We want the pressure at which Na6CdSn2 (C2/m) has a volume per atom of 24.4 Å³, give or take 0.3 Å³. To find it we run r2SCAN calculations with VASP 6.6.1. What we have to work with is a fixed set of settings, namely 0, 2, 4 and 6 GPa.

The first run is at 0 GPa, and it comes out at 28.9 Å³. The value so far is too high, and since pressure lowers the volume per atom, the next setting to try is 4 GPa, which gives 24.5 Å³. That is close enough, and with two runs made the search is finished.